Locating a prescribed formation energy among crystals of space group Fm-3m

Question: which of the 10 crystals of space group Fm-3m has a formation energy of -2.793 eV/atom, within 0.100 eV/atom? The formation energy is calculated with PET-MAD-S 1.6 in UPET, one candidate at a time. The table lists the mean nearest-neighbour distance of each candidate as obtained in earlier calculations.

| candidate | mean nearest-neighbour distance (Å) |
|---|---|
| CsKMg2F6 | 2.2185 |
| Ba3WS6 | 2.6879 |
| ScInAg2F6 | 2.2489 |
| CaSiF6 | 1.7619 |
| LuYF6 | 2.1326 |
| K2SiF6 | 1.9548 |
| BaSrPb6 | 3.5924 |
| Cs2GeF6 | 2.1179 |
| Cs2CdPbF6 | 2.4566 |
| ZrZn3 | 2.7481 |

Earlier results for crystals of space group Fm-3m show that those with a larger mean nearest-neighbour distance mostly have a higher formation energy. This guides the choice among the candidates.

First candidate: K2SiF6, with a formation energy of -3.441 eV/atom.

Too low, so a crystal with a larger mean nearest-neighbour distance is next: CsKMg2F6, with mean nearest-neighbour distance 2.2185 Å. It gives -3.521 eV/atom.

The result for CsKMg2F6 moved away from the target, against the rule of thumb. So mean nearest-neighbour distance is not all that counts. The search continues. Since the last result is too low, the next candidate has a larger mean nearest-neighbour distance: Cs2CdPbF6, at 2.4566 Å, giving -2.742 eV/atom.

The result matches the target -2.793 eV/atom, so this is the crystal looked for. The search stops after three runs.